Which of 10 crystals of space group Amm2 has a volume per atom of 34.99 Å³, within 0.60 Å³? The volume per atom is calculated for one candidate at a time with PBEsol in CP2K.

Known values of mean atomic mass for all candidates:

| candidate | mean atomic mass (u) |
|---|---|
| NiIrGe | 107.85 |
| TaNb2VO10 | 41.26 |
| ZrTiSi4 | 41.91 |
| Sr2ZrSnO6 | 48.12 |
| Zr3TiO8 | 37.46 |
| BaCdSn2 | 121.79 |
| Ga4Sb3P | 84.39 |
| Al2B2PN3 | 18.57 |
| RbNbO3 | 45.27 |
| Y2Al2SiGe | 55.42 |

Among crystals of space group Amm2, a higher mean atomic mass has mostly gone with a larger volume per atom in earlier results, and the search uses this as a guide.

First comes Al2B2PN3, whose volume per atom comes out as 9.98 Å³.

The next candidate, BaCdSn2, has a higher mean atomic mass (121.79 u), as the last result was too low. It gives 34.68 Å³.

The target of 34.99 Å³ is met within the tolerance by this crystal, and no further candidates are needed.